The search covers 16 films with (11-20) faces. The goal is an ionisation energy of 5.981 eV within 0.080 eV, calculated for each candidate in turn with HSE06@PBE in GPAW 26.7.0. All calculations use geometries relaxed beforehand with PBEsol.

We start from known values. The next table gives the band gap of each candidate from earlier work.

| candidate | crystal structure | film | band gap (eV) |
|---|---|---|---|
| MgZn3O4(11-20) | P3m1 | 6.5 Å | 3.56 |
| MgCdTeS(11-20) | – | 8 Å, Te at the surface | 2.09 |
| Si2Sn(11-20) | P3m1 | 8.2 Å, H-capped | 1.77 |
| ZnS(11-20) | P6_3mc | 7.6 Å | 3.86 |
| NaLiCl2(11-20) | R-3m | 5.6 Å | 5.61 |
| In3AsP2(11-20) | P3m1 | 8.4 Å | 1.74 |
| Al2BAs3(11-20) | P3m1 | 3.8 Å | 2.26 |
| Zn2AsI(11-20) | P3m1 | 8.3 Å | 2.42 |
| Al5Ga3In2N10(11-20) | – | 8 Å, In at the surface | 2.46 |
| MgCdSeS(11-20) | R3m | 8.3 Å | 3.02 |
| AlGaAsP(11-20) | – | 8 Å, As at the surface | 1.73 |
| AlBN2(11-20) | P3m1 | 5.7 Å | 3.55 |
| AlIn2As3(11-20) | P3m1 | 4.2 Å | 2.28 |
| CaHfO2F2(11-20) | R3m | 3.7 Å | 5.77 |
| MgGeN2(11-20) | R-3m | 8.9 Å | 1.77 |
| GaInP2(11-20) | R3m | 7.9 Å | 1.49 |

Earlier results for films with (11-20) faces show that a larger band gap mostly goes with a higher ionisation energy. We use this to choose the next candidate.

1. CaHfO2F2(11-20) comes first, with an ionisation energy of 7.053 eV.
2. Since the value exceeds the target, ZnS(11-20) comes next, with a smaller band gap of 3.86 eV. It gives 6.994 eV.
3. To bring the value down, you take MgCdTeS(11-20), with a smaller band gap (2.09 eV), and obtain 5.500 eV.
4. A straight line through the last two results puts the target at a band gap of about 2.66 eV. Of the candidates left, Al5Ga3In2N10(11-20) comes nearest with 2.46 eV, and it gives 6.016 eV.

That matches the target of 5.981 eV, and the search ends after four runs.